Goal: find which of 12 films that contain gallium has a band gap of 2.69 eV, within 0.08 eV. The band gap is calculated for one candidate at a time with r2SCAN in VASP. The candidates, with mean nearest-neighbour distance as known from earlier calculations:

```json
[
  {"candidate": "GaSnTe2(110)", "crystal structure": "P4/mmm", "film": "12.2 Å", "mean nearest-neighbour distance (Å)": 2.9432},
  {"candidate": "MgGaNi2(110)", "crystal structure": "Heusler", "film": "8.3 Å", "mean nearest-neighbour distance (Å)": 2.4833},
  {"candidate": "Ga2InAs2P(100)", "crystal structure": "Imm2", "film": "6.1 Å", "mean nearest-neighbour distance (Å)": 2.4127},
  {"candidate": "GaIn2AsP2(010)", "crystal structure": "Imm2", "film": "12.3 Å", "mean nearest-neighbour distance (Å)": 2.4425},
  {"candidate": "Ga4InP5(010)", "crystal structure": "Cm", "film": "5.8 Å", "mean nearest-neighbour distance (Å)": 2.3518},
  {"candidate": "TiGaNi(10-10)", "crystal structure": "P-62m", "film": "11.6 Å", "mean nearest-neighbour distance (Å)": 2.4587},
  {"candidate": "GaB2N3(100)", "crystal structure": "Imm2", "film": "5.4 Å", "mean nearest-neighbour distance (Å)": 1.5573},
  {"candidate": "AlGaInAs3(11-20)", "crystal structure": "P3m1", "film": "4.1 Å", "mean nearest-neighbour distance (Å)": 2.4299},
  {"candidate": "GaInAsN(11-20)", "crystal structure": "R3m", "film": "7.2 Å", "mean nearest-neighbour distance (Å)": 2.1454},
  {"candidate": "SrAl2GaAs(11-20)", "crystal structure": "P3m1", "film": "6.4 Å", "mean nearest-neighbour distance (Å)": 2.6573},
  {"candidate": "Al3Ga2Sb5(100)", "crystal structure": "Imm2", "film": "4.4 Å", "mean nearest-neighbour distance (Å)": 2.6107},
  {"candidate": "GaBN2(11-20)", "crystal structure": "P3m1", "film": "4.3 Å", "mean nearest-neighbour distance (Å)": 1.5831}
]
```

In films that contain gallium, mean nearest-neighbour distance is a useful guide, since earlier results mostly pair a larger mean nearest-neighbour distance with a smaller band gap.

The first candidate is MgGaNi2(110). Its band gap comes out as 0.00 eV. Since the value is too low, GaB2N3(100) is tried next for its smaller mean nearest-neighbour distance of 1.5573 Å. It gives 2.74 eV. Found after two runs: this crystal is within the tolerance of the target value.